Calculations with G0W0@PBEsol in VASP are used to establish the biaxial strain in the (0001) plane that gives MgZnO2 (R-3m) a minimum direct gap of 5.21 eV, to within 0.02 eV. Structural relaxation was carried out in advance with PBEsol. Runs are limited to the following settings: -4.5, -3, -1.5 and 0 %.

The first run, at 0 %, gives 4.96 eV. At the outermost setting used in the first run, the value came out too low, which leaves only the settings on one side. Of these, -3 % is taken next and gives 5.22 eV. With this result inside the tolerance, the search is complete after two runs. The exact target, 5.21 eV, corresponds to about -2.88 % when the runs are interpolated.